The aim was to identify, among 10 phosphorus-doped crystals, a crystal whose substitution energy is 1.42 eV to within 0.03 eV, with each candidate calculated in turn by r2SCAN+D3(BJ) in VASP.

For each candidate, the table below gives the distance to the site's neighbours obtained in earlier calculations.

| candidate | crystal structure | defect | mean distance to neighbours (Å) |
|---|---|---|---|
| Sn2Se3S | P2/m | P-doped, cell of 24 atoms | 2.590 |
| TaMoSe2S2 | P-6m2 | P-doped, cell of 24 atoms | 2.446 |
| HfPtSe2S2 | Pm | P-doped, cell of 24 atoms | 2.567 |
| TiSnSe4 | P2/m | P-doped, cell of 24 atoms | 2.512 |
| MoSeS | P-6m2 | P-doped, cell of 24 atoms | 2.376 |
| W2Te2SeS | P3m1 | P-doped, cell of 24 atoms | 2.437 |
| Hf3SeS5 | P3m1 | P-doped, cell of 36 atoms | 2.523 |
| W2Mo2Se7S | Pm | P-doped, cell of 24 atoms | 2.390 |
| W2SeS3 | P3m1 | P-doped, cell of 24 atoms | 2.404 |
| TaWSeS3 | P3m1 | P-doped, cell of 36 atoms | 2.411 |

Among phosphorus-doped crystals, a larger distance to the site's neighbours has mostly gone with a higher substitution energy in earlier results, and the choice of candidates is guided by this.

1. We began with P-doped TiSnSe4, whose substitution energy comes out as 1.54 eV.
2. Being too high, this led us to a candidate with a smaller distance to the site's neighbours, namely P-doped TaMoSe2S2 (2.446 Å), for which the calculation gives 2.18 eV.
3. For P-doped TaMoSe2S2, the result moved away from the target rather than toward it, indicating that more than the distance to the site's neighbours is at play. With the result above the target, we turned to P-doped MoSeS, whose distance to the site's neighbours of 2.376 Å is smaller, and found 1.42 eV.

The search therefore ends with this crystal, which is the one that was sought.